For GeSbSe (Pnna) we ask which biaxial strain in the (001) plane gives a strain normal to the plane of -1.94 % within 0.20 %. The answer comes from a series of PBE+D3(BJ) calculations carried out in VASP. We can only run the calculation at the following settings: -1.5, -0.75, +0.75 and +1.5 %.

Our first calculation is at -1.5 %. It gives 1.87 %. At this point the value is too high. Recall that a crystal that is stretched in a plane usually gets thinner across it. Following this, we move to +0.75 %, which gives -0.91 %. A linear estimate from the last two runs puts the target near +1.58 %. We run at +1.5 %, the closest available setting, and get -1.90 %. This matches the target of -1.94 % within the tolerance, so the search stops after three runs.

For reference, all of these runs are collected here in the order they were carried out.

```
strain (%)  normal strain (%)
-1.5                     1.87
0.75                    -0.91
1.5                     -1.90
```